The question addressed here is which share of Hf replaced by Nb yields a density of states near the Fermi level of 0.351 states/eV per atom for HfC (rock salt), within 0.009 states/eV per atom. It is answered by PBE calculations in FLEUR MaX-R8.1. The geometries were not relaxed in these calculations but had been optimized earlier with PBEsol. Runs are possible at 0, 25, 75 and 100 % only, and no other settings were considered.

Starting at 0 %, the calculation yields 0.144 states/eV per atom. A value that was too low was obtained at the extreme setting used first, so that only one side of the range was left to be searched. The calculation with 25 % gave 0.214 states/eV per atom. The straight line through the two latest values crosses the target at roughly 74 %. Accordingly, 75 % is chosen as the nearest available setting, and 0.333 states/eV per atom is obtained. Since the last step was in the right direction but insufficient, the setting is moved on to 100 %, giving 0.355 states/eV per atom. Since the deviation from 0.351 states/eV per atom is within the tolerance, this setting was accepted and the search was terminated after four runs. Interpolating between the results, a value of exactly 0.351 states/eV per atom corresponds to a setting of approximately 95.5 %.